Searching crystals of space group C2 for a given band gap

Among 10 crystals of space group C2, one with a band gap of 3.4 eV is sought, within 0.1 eV. The band gap comes from HSE06 runs in the unnamed plane-wave code, one candidate after the other. The table lists the known mean atomic mass for each candidate.

| candidate | mean atomic mass (u) |
|---|---|
| Al2Cu2Te3S | 74.5 |
| In2Cu2Te3S | 96.4 |
| Li2Ga2Se3S | 52.8 |
| Li2Al2Te3Se | 66.2 |
| Al2Ag2Se3S | 67.3 |
| Pd5PtC2 | 93.9 |
| MgZnSi2Sb2As2 | 67.4 |
| Ni3Pd3C2 | 64.9 |
| In2CuAgTe2Se2 | 101.8 |
| Cu4AgSn | 80.1 |

Among crystals of space group C2, a higher mean atomic mass has mostly gone with a smaller band gap in earlier results. The choice follows this trend.

Starting with MgZnSi2Sb2As2 gives 1.1 eV. Below the target. Li2Ga2Se3S has a lower mean atomic mass, 52.8 u, and gives 3.4 eV. A match. Search finished after two runs.